Which of 10 crystals that contain yttrium has a Young's modulus of 316 GPa, within 10 GPa? We calculated the Young's modulus one candidate at a time with PET-OMat-S in UPET. For each candidate the formation energy is already known from earlier calculations:

\begin{tabular}{lrr}
\hline
candidate & structure & formation energy (eV/atom) \\
\hline
YSc2N3 & I4/mmm & -1.848 \\
YCoS3 & cubic perovskite & -0.745 \\
Y2Sc4GaN7 & R3m & -1.587 \\
ErYCdHg & F-43m & -0.413 \\
ErYCdAg & F-43m & -0.336 \\
Y2Sc2GaN5 & R3m & -1.440 \\
YSc2AlIn2N6 & Cm & -1.015 \\
YSc2N3 & C2/m & -1.862 \\
YSc2InN4 & Pmmm & -1.305 \\
YNbFe4 & F-43m & -0.033 \\
\hline
\end{tabular}

Earlier results for crystals that contain yttrium show that those with a higher formation energy mostly have a lower Young's modulus, which guides the choice among these candidates.

A first calculation for ErYCdAg yields a Young's modulus of 68 GPa. The value is below the target, and the next candidate therefore has a lower formation energy. For YSc2N3 (I4/mmm), with -1.848 eV/atom, the result is 319 GPa. This is within the tolerance, so the crystal sought has been found after two runs.